# A screen of films that contain oxygen by electron affinity

The runs below search 16 films that contain oxygen for one whose electron affinity is 3.418 eV, allowing 0.200 eV either way. Each run covers one candidate and uses PBE in SIESTA. The calculations use structures that had first been relaxed with LDA. The table below lists the band gap of each candidate, taken from earlier calculations.

```
candidate        crystal structure                   film  band gap (eV)
Ti3S2O4(001)                     –  9 Å, S at the surface          0.518
GaAgO2(11-20)                 P3m1                  4.6 Å          1.152
ScAlO3(11-20)                  R3c                  7.5 Å          3.817
HfWO4(001)                  P2_1/c                  7.7 Å          0.241
TiO2(001)                        –  9 Å, O at the surface          2.494
LaYO3(11-20)                 P-3m1                  5.6 Å          2.779
Mg3Zn2O5(100)                 C2/m                 17.1 Å          0.162
ZrHfO4(010)                   Pmmn                  7.1 Å          3.466
CaMoO4(001)                 I4_1/a                  5.5 Å          3.615
Ga2O3(100)                    C2/m                 17.7 Å          2.390
BaSrCuO3(010)                 Imm2                  8.0 Å          0.704
SiO2(110)                      I-4                 12.3 Å          3.988
SiPbO4(100)                 Pmn2_1                  6.0 Å          0.361
ZrO2(010)                   P2_1/c                  7.8 Å          2.393
CdO(10-10)                wurtzite                  9.3 Å          0.429
ScInCdO4(11-20)                R3m                  3.4 Å          2.138
```

Within films that contain oxygen, previous results show an opposite trend between the two properties: as the band gap increases, the electron affinity mostly decreases. The next candidate is chosen with this in mind.

ScAlO3(11-20) is calculated first, with a result of 2.612 eV.

The last result is too low, so a crystal with a smaller band gap is next: LaYO3(11-20), whose band gap is 2.779 eV. It gives 0.750 eV.

Against the rule of thumb, the result moved away from the target with LaYO3(11-20). The band gap does not account for everything, so the search goes on. To bring the result up, the search picks a crystal with a smaller band gap: CdO(10-10) (0.429 eV). It gives 5.068 eV.

A linear estimate from the last two results places the target near a band gap of 1.327 eV. The closest remaining candidate is GaAgO2(11-20), at 1.152 eV. It gives 4.804 eV.

The last result is too high, so a crystal with a larger band gap is next: ZrO2(010), whose band gap is 2.393 eV. It gives 0.960 eV.

That is below the target. The next candidate therefore has a smaller band gap: ScInCdO4(11-20), at 2.138 eV, which gives 3.561 eV.

It matches the target of 3.418 eV, so the search ends here.